Calculations with G0W0@PBE in ABINIT 10.8.3 are used to find the biaxial strain in the (001) plane at which the band gap of SrTiO3 (cubic perovskite) matches 3.12 eV, with a tolerance of 0.01 eV. The calculations were performed on crystal structures that had first been relaxed with PBE. Runs were possible at -1, 0, +1 and +2 % only, and the discussion below is confined to these settings.

The search begins at 0 %, where the result is 3.20 eV. Because the value is too high and one run does not show which way to move, a second setting, -1 %, is tried. The result there is 3.21 eV. As the last step proved to be in the wrong direction, the search turns to +2 %, on the other side, where the value is 3.05 eV. Drawing a straight line through the two most recent results, the target would be met at approximately +0.7 %. The calculation is therefore made at +1 %, the nearest available setting, and gives 3.12 eV. With this result, the target of 3.12 eV is met within the tolerance, and the search concludes after four runs.